Our task is to find, among 12 crystals of space group P-4m2 that contain phosphorus, a crystal whose mean nearest-neighbour distance equals 2.2059 Å within 0.0200 Å. Calculations with PBE in GPAW 26.7.0 are carried out for one candidate at a time.

The mean atomic mass of each candidate is already known and is listed below.

| candidate | mean atomic mass (u) |
|---|---|
| Mg2PbP2 | 64 |
| InBP2 | 47 |
| Al2SbP | 52 |
| Li2HfCoP2 | 52 |
| BSbP2 | 49 |
| B2PN | 17 |
| B2SbP | 44 |
| In4SbAsP2 | 90 |
| In4AsP3 | 78 |
| Al6AsP5 | 33 |
| AlGaIn2P4 | 56 |
| Ti4Ni3P8 | 41 |

For crystals of space group P-4m2 that contain phosphorus, earlier results indicate that the mean nearest-neighbour distance is mostly larger where the mean atomic mass is higher. The choice of candidate is guided accordingly. The first calculation, for B2SbP, yields a mean nearest-neighbour distance of 2.0795 Å. This is too low, so a crystal with a higher mean atomic mass is taken next: Li2HfCoP2, with a mean atomic mass of 52 u. It gives 2.5366 Å. A linear estimate from the last two results places the target near a mean atomic mass of 46 u. The closest remaining candidate is InBP2, with 47 u. It yields 2.1882 Å. The value is within the tolerance of the target, and this crystal is the one sought.